### Tuning the maximum zone-centre vibration frequency of ZrTi3O8 (Cmmm) by share of O replaced by S

The aim was to find the share of O replaced by S at which ZrTi3O8 (Cmmm) attained a maximum zone-centre vibration frequency of 710.6 cm⁻¹ within 20.0 cm⁻¹. Calculations were performed with MACE-MPA-0+D3(BJ) in MACE. Only the settings 25, 62.5, 75 and 100 % were available for the calculations.

The first run, at 75 %, gave 516.9 cm⁻¹.

The result fell short of the target. Since one run could not indicate the direction, a further run followed at 25 %, which gave 724.2 cm⁻¹. This met the target of 710.6 cm⁻¹ within the tolerance, completing the search after two runs.